Among 9 gallium-doped crystals, one with a substitution energy of 1.981 eV, within 0.090 eV, is sought. The substitution energy is calculated for one candidate at a time at the PBEsol level with VASP 6.6.1. For each candidate, the change in volume per atom obtained in earlier calculations is summarised in the table below.

| candidate | crystal structure | defect | change in volume (%) |
|---|---|---|---|
| SiGe | zinc blende | Ga-doped, cell of 32 atoms | 0.335 |
| Si3Sn3N8 | P-6 | Ga-doped, cell of 28 atoms | 2.349 |
| AlNiCu | I4mm | Ga-doped, cell of 27 atoms | 0.204 |
| Pd | fcc | Ga-doped, cell of 27 atoms | -0.213 |
| Sc2AlInN4 | Pmm2 | Ga-doped, cell of 32 atoms | 0.564 |
| Si3Sn | P3m1 | Ga-doped, cell of 36 atoms | -1.234 |
| SiGe2SnO8 | C2/m | Ga-doped, cell of 48 atoms | -1.081 |
| AlPtMo6 | Pm-3 | Ga-doped, cell of 32 atoms | -0.226 |
| CdZnS2 | P-4m2 | Ga-doped, cell of 32 atoms | -0.032 |

The choice of candidates is guided by earlier results for gallium-doped crystals, in which those with a larger change in volume per atom mostly show a higher substitution energy. For Ga-doped Si3Sn3N8, chosen as the starting candidate, the substitution energy is found to be 3.077 eV. The result lies above the target, and the next candidate is therefore Ga-doped Sc2AlInN4, whose change in volume per atom is smaller at 0.564 %. A value of 1.932 eV is obtained. This result is within the tolerance, so this crystal was identified as the one sought.